For W4Se3S5 (Pm), the biaxial strain in the (001) plane is sought at which the volume per atom equals 19.223 Å³ to within 0.050 Å³. The runs use PBE+D3(BJ) in GPAW 26.7.0. Calculations can be done at 0, +1, +2 and +3 % and at no other setting.

The search begins at 0 %, with a result of 18.345 Å³.
It is known that stretching a crystal usually gives it more volume. With the current value too low, the search continues at +1 %, which yields 18.646 Å³.
By a linear estimate from the last two runs, the target lies at about +2.9 %. The next run is at +3 %, the nearest available setting, and gives 19.255 Å³.
With this value the target of 19.223 Å³ is met, and no further run is needed.